# Which of the crystals of space group R-3m has the volume per atom we need

To find a crystal with a volume per atom of 25.96 Å³ (within 0.90 Å³) among 12 crystals of space group R-3m, I ran r2SCAN calculations in the unnamed code, one candidate after another.

Here are the candidates with their mean atomic mass, which we already know:

```
candidate  mean atomic mass (u)
NaTiO2                    25.71
LuGaP2                    76.66
LuGaN2                    68.18
NiO2                      30.23
In                       114.82
ScAgTe2                  102.01
Ag                       107.87
LuGaAs2                   98.63
P                         30.97
Rb2BrCl                   71.57
Sr2TeSe                   95.45
Zr                        91.22
```

Earlier results for crystals of space group R-3m show that those with a higher mean atomic mass mostly have a larger volume per atom, and I used that to guide the choice. NaTiO2 was calculated first and gave a volume per atom of 10.44 Å³. Being below the target, this pointed towards a higher mean atomic mass, so I took LuGaP2 next, with a mean atomic mass of 76.66 u, and got 19.09 Å³. Too low, so I moved to a crystal with a higher mean atomic mass, namely LuGaAs2 (98.63 u), which gave 21.16 Å³. With the result too low, I turned to In, which has a higher mean atomic mass (114.82 u), and obtained 26.42 Å³. With 26.42 Å³, In is within range of 25.96 Å³, which ended the search after four runs.